Calculations with PBEsol in GPAW were run to find the share of S replaced by Br that brought the lattice parameter a of ZnS (zinc blende) to 5.4099 Å within 0.0040 Å. Only the settings 0, 3.7, 6.25 and 12.5 % were available for runs.

A first calculation at 12.5 % returned 5.4402 Å. The initial setting was at one end of the range, and the result was too high. All remaining candidates lay on one side of it. The next run used 6.25 % and gave 5.4106 Å. This satisfied the target value, 5.4099 Å, within the tolerance. The search was stopped after two runs.